Pressure that gives PbS (rock salt) the wanted band gap

At which pressure does the band gap of PbS (rock salt) come to 0.471 eV? The answer is found by calculations with r2SCAN in GPAW 26.7.0. A deviation of up to 0.010 eV is accepted. Only the settings 0, 1, 2 and 3 GPa are available for runs.

The search starts at 0 GPa. The result is 0.634 eV. The first run used the setting at one end of the range, and its value is too high. Only settings on one side of it remain. The next run uses 1 GPa. It gives 0.571 eV. A straight line through the last two runs reaches the target at about 2.6 GPa. The nearest available setting is 3 GPa. The run at 3 GPa gives 0.447 eV. The target lies between the results at 1 GPa and 3 GPa. The next run is at 2 GPa, between these two settings. It gives 0.508 eV. For 2 GPa and 3 GPa, the two results lie on opposite sides of 0.471 eV. These settings are neighbours, so no setting in between can be tried. Neither result is within the tolerance. The closer one is 0.447 eV, from 3 GPa. Linear interpolation gives an estimate of about 2.6 GPa.

The following table summarizes every run. Rows follow the order in which the runs were made.

```
pressure (GPa)  band gap (eV)
0                       0.634
1                       0.571
3                       0.447
2                       0.508
```